We search 11 crystals that contain yttrium for a minimum direct gap of 3.02 eV, within 0.10 eV. One candidate is calculated at a time, with LDA in SIESTA 5.4.2. Below is the formation energy for each candidate. These values come from earlier calculations.

| candidate | structure | formation energy (eV/atom) |
|---|---|---|
| Sr2YTaF12 | C222 | -4.103 |
| YAuO2 | P6_3/mmc | -2.524 |
| YAgO2 | R-3m | -2.585 |
| Y2Pd2SiTe | R3m | -1.047 |
| Y2AlInN4 | P3m1 | -1.433 |
| YAl3B2N6 | Cm | -1.372 |
| Y2Ni2SiTe | R3m | -0.827 |
| YAl2GaN4 | C2/m | -1.480 |
| YScGaN3 | P3m1 | -1.722 |
| YSc2InN4 | P2/m | -1.877 |
| YIO | P4/nmm | -3.255 |

In earlier results for crystals that contain yttrium, the formation energy and the minimum direct gap mostly move in opposite directions. A higher formation energy points to a smaller minimum direct gap. This guides the search.

First we calculate YScGaN3. The minimum direct gap is 1.67 eV.

Below the target, so we move to a lower formation energy. YAgO2 has -2.585 eV/atom and gives 3.05 eV.

This is the one that was looked for. The search stops after two runs.